## Locating the biaxial strain in its plane at which VSe2 (single layer) reaches a target work function

VSe2 (single layer): the biaxial strain in its plane is sought at which the work function equals 5.014 eV within 0.004 eV. Runs use PBE in GPAW 26.7.0. The available settings are limited to 0, +0.8, +1.6 and +2.4 %.

Run 1 at +1.6 % yields 5.062 eV. The value is too high, and one run does not show the direction. A second run at +0.8 % gives 5.036 eV.

By a linear estimate the target lies at about +0.12 %. The next run is at the nearest available setting, 0 %: 5.012 eV. The target is 5.014 eV, and this result is within tolerance. The search ends after three runs.